Calculations with CHGNet 0.3.0 in the chgnet package were run for WSiC2 (P6_3mc) to find the strain along [11-20] under uniaxial stress giving a volume per atom of 11.609 Å³, within 0.007 Å³. The available settings were -3, -1.5, 0, +1.5 and +3 %, and no runs were made at other values.

The search began with a run at −3 % and a result of 11.470 Å³. The next setting followed from physics: stretching a crystal usually gives it more volume. As the value was too low, we ran −1.5 %, which gave 11.498 Å³. Drawing a straight line through the last two results gave about +4.4 % for the target. The run at +3 %, the nearest possible setting, gave 11.611 Å³. This was close enough to the target, and we stopped the search at that point.